**Identifying a crystal with a target effective electron mass among crystals that contain copper**

The task was to identify which of 13 crystals that contain copper has an effective electron mass of 0.15 mₑ within 0.03 mₑ. The effective electron mass was computed successively for individual candidates with PBE in VASP. The structures entering these calculations had been optimized with PBEsol. The following table gives the band gap of the candidates, taken from earlier calculations.

```json
[
  {"candidate": "AlInCu2O4 (C2/m)", "band gap (eV)": 1.0},
  {"candidate": "Cs2TiCu2Se4 (P4_2/mcm)", "band gap (eV)": 1.4},
  {"candidate": "AlCuW2O8 (C2/c)", "band gap (eV)": 0.8},
  {"candidate": "InCu7O4 (C2/m)", "band gap (eV)": 0.3},
  {"candidate": "CuAgBr2 (R3m)", "band gap (eV)": 0.5},
  {"candidate": "ScIn2Cu3O6 (C2/m)", "band gap (eV)": 1.1},
  {"candidate": "K4CuAgP2 (C2/m)", "band gap (eV)": 1.2},
  {"candidate": "ZrZn2Cu4GeS8 (Amm2)", "band gap (eV)": 0.6},
  {"candidate": "LiIn2CuTe4 (I-4)", "band gap (eV)": 0.7},
  {"candidate": "Cu4SeO (P-43m)", "band gap (eV)": 1.2},
  {"candidate": "Rb2CuSbCl6 (P-3m1)", "band gap (eV)": 1.9},
  {"candidate": "LiCuBrCl (P3m1)", "band gap (eV)": 1.4},
  {"candidate": "Rb2CuBiCl6 (P-3m1)", "band gap (eV)": 2.0}
]
```

Earlier results establish a tendency within crystals that contain copper: those with a larger band gap mostly have a larger effective electron mass. The candidates were chosen with this in mind.

1. The search started with ScIn2Cu3O6, whose effective electron mass comes out as 0.59 mₑ.
2. As the result exceeds the target, we turned to a crystal with a smaller band gap, namely CuAgBr2 (0.5 eV), which yields 0.14 mₑ.

This crystal thus satisfies the target of 0.15 mₑ within the tolerance and is the one sought.